**Tuning the volume per atom of BaTiO3 (R3m) by biaxial strain in the (11-20) plane**

Task: find the biaxial strain in the (11-20) plane at which the volume per atom of BaTiO3 (R3m) reaches 13.23 Å³, within 0.04 Å³. Calculations with BEEF-vdW in VASP 6.6.1 answer this. At -1.6, -0.8, 0, +0.8 and +1.6 % a run is possible, and at no other setting.

A first calculation at 0 % returns 13.59 Å³.

Because stretching a crystal usually gives it more volume, a value that is too high calls for a move toward -0.8 %. There the result is 13.41 Å³.

Drawing a straight line through the last two results puts the target at about -1.60 %. The run at -1.6 %, the nearest setting, gives 13.24 Å³.

This lies within the tolerance. Done in three runs.